Using PET-OMat-S in UPET, runs on Cs2AlGaS4 (C2) are made at several values of biaxial strain in the (001) plane until the strain normal to the plane comes to 0.625 %, within 0.100 %. Calculations could be carried out only at the following settings: -2.4, -1.2, +1.2 and +2.4 %.

The first run, at +1.2 %, gave −0.533 %.

It is known that a crystal that is stretched in a plane usually gets thinner across it. As the present value is too low, the search moved to −1.2 %, which gave 0.560 %.

The result at −1.2 %, 0.560 %, falls within the tolerance. The target of 0.625 % was thus met after two runs.